Selection of films that contain arsenic by electron affinity

The task is to identify which of 9 films that contain arsenic has an electron affinity of 3.859 eV, within 0.030 eV. The electron affinity is calculated for one candidate at a time with PBE in CP2K. The geometries were taken from an earlier relaxation with LDA. Values of the band gap from earlier calculations are available for all candidates and are tabulated below.

```
candidate	crystal structure	film	band gap (eV)
Ga2InAs3(100)	Imm2	6.1 Å	0.24
Ga5AsP2N2(11-20)	R3m	5.4 Å	0.75
Al2AsP(11-20)	P3m1	7.8 Å	1.79
GaInAsN(11-20)	R3m	3.7 Å	1.84
GaInSbAs(11-20)	R3m	8.5 Å	0.83
Ga3SbAsP(11-20)	P3m1	4.0 Å	1.53
In2SbAs(110)	–	9 Å, As at the surface	0.71
Ga2In2As3P(11-20)	R3m	10.2 Å	0.81
Ga3AsP2(11-20)	P3m1	3.9 Å	1.74
```

For films that contain arsenic, earlier results indicate that the electron affinity is mostly smaller where the band gap is larger. This trend is used to select the next candidate.

The initial candidate is Ga5AsP2N2(11-20), which gives 4.406 eV.

With the result too high, a candidate with a larger band gap is selected, namely Ga3AsP2(11-20) at 1.74 eV. It yields 3.755 eV.

Using a linear estimate from the last two results, the target corresponds to a band gap of about 1.58 eV. Ga3SbAsP(11-20) is closest with 1.53 eV, and its calculation yields 3.550 eV.

The calculation for Ga3SbAsP(11-20) runs against the rule of thumb, moving the result away from the target. Other influences besides the band gap must be present. The search continues. To raise the result, the next crystal has a smaller band gap: GaInSbAs(11-20), at 0.83 eV. Its calculation gives 3.879 eV.

This crystal matches the target of 3.859 eV within the tolerance. The search ends after four runs.